We searched among 10 crystals that contain gallium for one with an effective hole mass of 1.118 mₑ, within 0.080 mₑ, calculating the effective hole mass with PBE in VASP for one candidate at a time.

Values of the band gap for all candidates are available from earlier calculations and are listed below.

```
candidate    structure  band gap (eV)
Lu2AlGaO6         C2/m          3.396
Al4GaP5          I-4m2          1.625
Y2GaInO6         P-6m2          2.170
Al8GaInP10          Cm          1.513
AlGaS3             R32          1.351
ScAl3Ga4S12         R3          1.268
LuScGa2O6        P-3m1          2.554
Al5GaSb5P           Pm          0.442
K3GaSe3         P2_1/c          2.059
ScGa2InO6        P-3m1          1.939
```

For crystals that contain gallium, a larger band gap has mostly been found alongside a larger effective hole mass in earlier results, which informed the order in which candidates were examined. For the first candidate, AlGaS3, we obtain an effective hole mass of 0.624 mₑ. This is below the target, so we turned to a crystal with a larger band gap, namely Al4GaP5 (1.625 eV), which gives 0.319 mₑ. Contrary to the rule of thumb, the result for Al4GaP5 moved away from the target, indicating that the band gap is not the sole factor, and the search continued with the remaining candidates. As the value lies below the target, the search continued with LuScGa2O6, which has a larger band gap of 2.554 eV and gives 1.114 mₑ. The crystal thus meets the target of 1.118 mₑ within the tolerance and is the one the search was aimed at.